The question considered here is which of 11 crystals that contain sulfur reaches a maximum zone-centre phonon frequency without LO shift of 328.81 cm⁻¹ to within 10.00 cm⁻¹. Calculations in CP2K with rev-vdW-DF2 address it, candidate by candidate. Values of the mean nearest-neighbour distance, obtained in earlier calculations, are available for all candidates and are given below.

```
candidate	structure	mean nearest-neighbour distance (Å)
TiPtSe2S2	P2/m	2.4705
CdZnS2	P-4m2	2.4173
TaWS4	P-6m2	2.4465
ZnSnS2	R3m	2.4599
HfSnSe2S2	P2/m	2.6206
WS3	ReO3 type	2.3330
HfTiS4	P2/m	2.4542
ZnCd3S4	P3m1	2.4827
TaMoSe2S2	P-6m2	2.5100
SiS2	Ibam	2.1458
AuCSN	R3m	1.5235
```

Among crystals that contain sulfur, a larger mean nearest-neighbour distance has generally been found to accompany a lower maximum zone-centre phonon frequency without LO shift in earlier results. The selection of candidates is guided accordingly.

As the first candidate, ZnCd3S4 is calculated, yielding a maximum zone-centre phonon frequency without LO shift of 315.05 cm⁻¹.

To raise the result, a candidate with a smaller mean nearest-neighbour distance is selected, namely TiPtSe2S2 (2.4705 Å). It yields 317.73 cm⁻¹.

The result is below the target, which points to a crystal with a smaller mean nearest-neighbour distance. For ZnSnS2, with a mean nearest-neighbour distance of 2.4599 Å, the value obtained is 343.38 cm⁻¹.

The search ends here without success. On the basis of the results so far and the rule that directed the search, the wanted crystal would have a mean nearest-neighbour distance between 2.4599 Å and 2.4705 Å. Among the candidates not yet tried, none lies in this interval. The closest value reached was TiPtSe2S2's, 317.73 cm⁻¹.